Finding the biaxial strain in the (11-20) plane that gives GaN (wurtzite) a chosen longitudinal speed of sound

Using PBEsol in Quantum ESPRESSO 7.5, we search for the biaxial strain in the (11-20) plane at which the longitudinal speed of sound of GaN (wurtzite) comes to 7.349 km/s, allowing a deviation of 0.010 km/s. The setting must come from the list -1.6, -0.8, 0, +0.8 and +1.6 %, as these are the only values at which a run is possible.

The first run, at 0 %, gives 7.376 km/s.
This value is too high, and one run does not tell us which way to go, so we add a second run at +1.6 %. It gives 7.235 km/s.
Since the target falls between the values at 0 % and +1.6 %, the next run goes to +0.8 %, which lies between them. We obtain 7.307 km/s.
No available setting meets the target of 7.349 km/s. It lies between the results for the neighbouring settings 0 % and +0.8 %, but both miss the tolerance. The search reports 0 % as the closest, with 7.376 km/s, and a linear interpolation places the target at about +0.31 %.